This part of the report searches 12 zinc vacancies for one with a defect formation energy of 6.045 eV, within 0.200 eV, and the defect formation energy of each candidate is calculated in turn with PBEsol in the unnamed plane-wave code. For each of the candidates, the outward shift of the neighbours had already been calculated previously, and the values are listed below.

```
candidate    crystal structure                                      defect  mean outward shift of neighbours (Å)
Mg2Zn3CdO6                  R3                Zn vacancy, cell of 23 atoms                                  0.47
BaMg2Zn2Si3              P-4m2                Zn vacancy, cell of 31 atoms                                  0.07
Zn2Cd3TeS4               I-4m2                Zn vacancy, cell of 29 atoms                                  0.03
Mg3Zn2O5                I4/mmm                Zn vacancy, cell of 49 atoms                                  0.15
Ti2ZnSn                   Pmmm                Zn vacancy, cell of 31 atoms                                  0.00
ZnCu7                     P2/m                Zn vacancy, cell of 31 atoms                                 -0.04
KLaZnH6                   P3m1                Zn vacancy, cell of 53 atoms                                  0.21
MgZn4Cd3O8                  Cm  Zn vacancy (site 3 of 3), cell of 31 atoms                                  0.17
ZnHg2Te3                    C2                Zn vacancy, cell of 23 atoms                                 -0.09
MgZnO2                   P-4m2                Zn vacancy, cell of 31 atoms                                  0.25
Zn5Cd2Se2S5                R3m  Zn vacancy (site 1 of 5), cell of 41 atoms                                 -0.02
NaScZn4N4                 P2/m  Zn vacancy (4-fold site), cell of 29 atoms                                  0.15
```

The choice of candidates was guided by earlier results for zinc vacancies, which show that those with a larger outward shift of the neighbours mostly have a higher defect formation energy as well.

Starting with the Zn vacancy in Mg3Zn2O5, the defect formation energy comes out as 4.222 eV. This is too low, so the next candidate should have a larger outward shift of the neighbours: the Zn vacancy in MgZnO2, with an outward shift of the neighbours of 0.25 Å, which gives 6.130 eV. This meets the target of 6.045 eV within the tolerance, so the search ends with this crystal after two runs.